The task: find the pressure at which ZnSe2C2 (Pc) has a lattice parameter c of 6.9198 Å, give or take 0.0100 Å. Calculations with PET-MAD-S 1.6, run in UPET, will answer it. Before you choose, check which settings are available. The calculations exist only for 0, 2, 4, 6 and 8 GPa.

At 0 GPa, the first run comes out at 6.9433 Å. So far the value is too high. Since pressure usually shortens the lattice parameters, the next setting should lie on the side this points to, so we try 2 GPa. It gives 6.8823 Å. Here no available setting hits the target. Between 0 GPa and 2 GPa, two neighbours, the results fall on either side of 6.9198 Å, and both miss the tolerance. The nearest result comes from 0 GPa: 6.9433 Å. A straight-line estimate puts the target at about 0.8 GPa.